The search covers 12 films with (10-10) faces that contain selenium. Goal: an ionisation energy of 5.9 eV, within 0.1 eV. Each candidate is run separately with HSE06@PBE in GPAW. Structures come from an earlier relaxation with PBE.

The band gap of every candidate is known from earlier calculations and listed below.

```
candidate             crystal structure                     film  band gap (eV)
Mg6Te2SeS3(10-10)                  P31m                   12.8 Å           3.33
MgZnSe2(10-10)                   P6_3mc                    3.6 Å           3.41
Zn2SeS(10-10)                    P6_3mc                    3.4 Å           3.34
Zn3SeS2(10-10)                        –  10 Å, Se at the surface           2.76
Mg2Zn3SnSe3S3(10-10)               P31m                    6.0 Å           1.92
Zn3Te2Se(10-10)                       –  11 Å, Se at the surface           2.20
CdSe(10-10)                    wurtzite                    3.8 Å           2.47
Pb3Te2Se(10-10)                   P-3m1                   11.8 Å           0.93
Zn4SeS3(10-10)                        –  13 Å, Se at the surface           2.72
MgCdSe2(10-10)                   P6_3mc                    3.7 Å           3.06
ZnSe(10-10)                    wurtzite                    3.5 Å           3.19
Mg3Te2Se(10-10)                       –  12 Å, Se at the surface           3.13
```

For films with (10-10) faces that contain selenium, a larger band gap has mostly come with a higher ionisation energy in earlier results, and the choice uses this.

Zn4SeS3(10-10) comes first, with an ionisation energy of 6.3 eV. Too high. A crystal with a smaller band gap comes next: Zn3Te2Se(10-10), at 2.20 eV. It gives 6.0 eV. Done in two runs: this crystal is the one that was looked for.